## Screening of crystals of four elements for a target effective hole mass

Among 11 crystals of four elements, a crystal with an effective hole mass of 3.5 mₑ, within 0.1 mₑ, was sought. The effective hole mass was calculated for one candidate at a time with mBJ in VASP 6.6.1. The structures used in these calculations had previously been relaxed with HSE06.

The table below lists the minimum direct gap of each candidate as known from earlier calculations.

```
candidate	structure	minimum direct gap (eV)
Cd2Sn2AsP3	C2	1.0
YSc2InN4	P4mm	1.4
Ga4InSb4P	I-4	0.9
HfGeN2O	Cc	5.2
Zn4CdSe3S2	R3m	2.7
Cd2Si2AsP3	C2	2.0
LiAl2AgS4	I-4	4.1
LiAl2AgTe4	I-4	2.6
Sr2NbAlO6	P4/mmm	2.0
BeCdSi2As4	I-4	1.8
LuScTa2O8	I-4m2	5.0
```

Earlier results for crystals of four elements show that those with a larger minimum direct gap mostly have a larger effective hole mass. This trend guided the choice of candidates. For LiAl2AgTe4, the first candidate, the calculated effective hole mass is 0.6 mₑ. This is below the target, so a crystal with a larger minimum direct gap was chosen next: HfGeN2O, whose minimum direct gap is 5.2 eV. It gives 3.5 mₑ. The result matches the target of 3.5 mₑ within the tolerance, so this is the crystal sought.